The target is a volume per atom of 11.51 Å³ for YTiO3 (Pnma), within 0.03 Å³. To find the share of Ti replaced by Ni that gives it, runs with SevenNet-0 in SevenNet were made. Calculations can only be run at 0, 25, 50, 75 and 100 %.

With the first setting, 100 %, the value is 11.06 Å³. Because the opening run already used the outermost setting and came out too low, the search could move in one direction only. The next run used 50 %, with the result 11.49 Å³. The target of 11.51 Å³ is met within the tolerance, and no further runs are needed.